### Finding the pressure that gives Pt2Si (I4/mmm) the basal-plane Drude plasma energy we want

The question here is at which pressure the basal-plane Drude plasma energy of Pt2Si (I4/mmm) reaches 5.997 eV, within 0.007 eV. We'll answer it with PBE calculations in Quantum ESPRESSO 7.5. We can only run it at 0, 2.5, 5 and 10 GPa, so those are the settings to pick from.

The first run, at 0 GPa, gives 5.918 eV.

Too low on the first try, and that was at the end of the range, so there is nothing further in that direction. We go to 2.5 GPa, which comes out at 5.978 eV.

We're getting closer, but we need to go further. At 5 GPa we get 5.997 eV.

That lands inside the tolerance around the target of 5.997 eV, so we stop.

Here is the whole sequence of runs, first to last.

| pressure (GPa) | basal-plane Drude plasma energy (eV) |
|---|---|
| 0 | 5.918 |
| 2.5 | 5.978 |
| 5 | 5.997 |